In this part we want to find the strain along [001] under uniaxial stress at which the transverse strain of AlGaIn2N4 (Pm) reaches 0.532 %, within 0.050 %. To answer this we ran calculations with PET-MAD-S 1.6 in UPET. The calculations could be done at -2, -1, +1 and +2 % only.

The first run, at −1 %, gives 0.263 %. Since a crystal that is stretched in one direction usually shrinks across it and our value was too low, it made sense to try −2 % next. That run gave 0.539 %. That lies within the tolerance of the target, so no more runs are needed.